**Finding the pressure at which BAs (zinc blende) reaches a set lattice parameter a**

Calculations with PBEsol in Quantum ESPRESSO determine at which pressure the lattice parameter a of BAs (zinc blende) reaches 4.67 Å, to within 0.01 Å. Only the settings 0, 3, 6 and 12 GPa can be computed.

The search starts at 0 GPa, which gives 4.78 Å. The current value is too high, and pressure usually shortens the lattice parameters. This points to 6 GPa as the next setting. It gives 4.72 Å.

A straight line through the two latest results meets the target near 11.0 GPa, so the next run uses 12 GPa and gives 4.67 Å. The value falls within the tolerance, and no further runs are needed.

For reference, the full set of runs follows in chronological order.

```json
[
  {"pressure (GPa)": 0, "a (Å)": 4.78},
  {"pressure (GPa)": 6, "a (Å)": 4.72},
  {"pressure (GPa)": 12, "a (Å)": 4.67}
]
```